Tuning the mean nearest-neighbour distance of BiSbTe2 (P3m1) by biaxial strain in the (0001) plane

We determine the biaxial strain in the (0001) plane at which the mean nearest-neighbour distance of BiSbTe2 (P3m1) reaches 3.0584 Å, within 0.0020 Å, using PBE+D3(BJ) calculations in the unnamed code. Calculations are available only at -3.6, -2.4, -1.2 and 0 %.

The calculation at -1.2 %, the starting point, gives 3.0471 Å. It is known that stretching a crystal usually moves its atoms apart. As the result was too low, the search moved to 0 % and obtained 3.0585 Å. The result meets the target of 3.0584 Å within the tolerance, ending the search after two runs.